## A prescribed lattice parameter c for VNi3 (I4/mmm) and the pressure required to reach it

The following question is considered: at which pressure is a lattice parameter c of 7.22 Å obtained for VNi3 (I4/mmm), within 0.01 Å? It is answered by calculations with PBE in VASP 6.6.1. The settings open to calculation are restricted to 0, 4, 8 and 16 GPa.

The starting point is 4 GPa, for which 7.17 Å is found. Because the current result is too low and pressure usually shortens the lattice parameters, the search proceeds to 0 GPa. The value found there is 7.22 Å. This value lies within the tolerance of the target, so the search is concluded after two runs.